### Finding a crystal with the required elastic constant C33 among crystals of space group R3m

The elastic constant C33 is to be 504.94 GPa, within 10.00 GPa, for one of 13 crystals of space group R3m. Candidates are calculated singly with PET-MAD-S 1.6, using UPET 0.3.1.

We begin with the volume per atom of each candidate, known from earlier calculations.

| candidate | volume per atom (Å³) |
|---|---|
| Si4GePbN8 | 9.638 |
| GaInSe2 | 25.384 |
| LuCuPF | 15.139 |
| BeGeAs2 | 19.975 |
| Ga4SbAsP4 | 22.602 |
| Si4Ge3SnC8 | 11.658 |
| Ti4MoC2N3 | 9.873 |
| ZrHfN2 | 15.015 |
| Mg5TeS4 | 24.598 |
| Si5Ge5Sn2C2 | 19.817 |
| Al5SbAs3P | 23.649 |
| NbAlC | 12.675 |
| Hf2Nb2VC5 | 11.267 |

For crystals of space group R3m, earlier results show the elastic constant C33 is mostly lower where the volume per atom is larger. That points the way. Candidate 1 is GaInSe2, with an elastic constant C33 of 36.51 GPa. Since the value falls short of the target, we choose a smaller volume per atom: Si4GePbN8 (9.638 Å³), which gives 505.41 GPa. That matches the target within the tolerance, and the search is complete after two runs.